At which biaxial strain in the (001) plane does the maximum zone-centre phonon frequency without LO shift of CoSi (P2_13) come to 481.3 cm⁻¹, within 2.0 cm⁻¹? Calculations with PET-MAD-S 1.6 in UPET answer this. Only the settings -3, -2, -1 and 0 % are available for this search.

Starting at 0 %, the calculation gives 439.2 cm⁻¹. The opening run takes the outermost setting and falls short of the target. No setting lies further out, so the next candidate is -2 %. It gives 465.3 cm⁻¹. A linear estimate from the last two runs puts the target near -3.2 %. The run at -3 %, the closest setting available, gives 481.3 cm⁻¹. This result is close enough to 481.3 cm⁻¹, and the search ends after three runs.